This report follows a search among 13 films with (0001) faces. The target is an electron affinity of 3.279 eV within 0.100 eV, and we calculate each candidate with LDA in CP2K. The table shows the band gap of every candidate, taken from earlier calculations.

```
candidate         crystal structure                     film  band gap (eV)
B6P(0001)                      R-3m                    7.9 Å           1.14
Si15As2N18(0001)                  –   7 Å, As at the surface           1.13
Ge3N4(0001)                  P6_3/m                    4.6 Å           0.58
Cu3AgO2(0001)                     –   12 Å, O at the surface           0.82
Al5InO9(0001)                     –  13 Å, In at the surface           2.23
Al5GaO9(0001)                     –  13 Å, Ga at the surface           4.10
Si3N4(0001)                  P6_3/m                    7.3 Å           1.87
Al2O3(0001)                       –  13 Å, Al at the surface           5.26
Si15Sb2N18(0001)                  –   7 Å, Sb at the surface           1.40
Si15P2N18(0001)                   –    7 Å, P at the surface           1.41
Y2O3(0001)                     R-3c                    5.0 Å           2.18
Te(0001)                     P3_121                    5.9 Å           0.53
AlCoO3(0001)                    R-3                    8.6 Å           1.25
```

The choice follows a trend from earlier results for films with (0001) faces: where the band gap is larger, the electron affinity is mostly smaller.

First we calculate Si15P2N18(0001) and obtain 4.696 eV. Too high. We therefore turn to Y2O3(0001), whose band gap is larger at 2.18 eV, and obtain 1.460 eV. The linear estimate through the last two points is a band gap of 1.75 eV. The nearest candidate still open is Si3N4(0001), with 1.87 eV. The result is 4.248 eV. This report ends the search with no match. The results and the search rule narrow the band gap of the wanted crystal to a range from 1.87 eV to 2.18 eV. The candidates we have not yet tried all lie outside that range. Of the results we have, Si3N4(0001)'s 4.248 eV comes closest.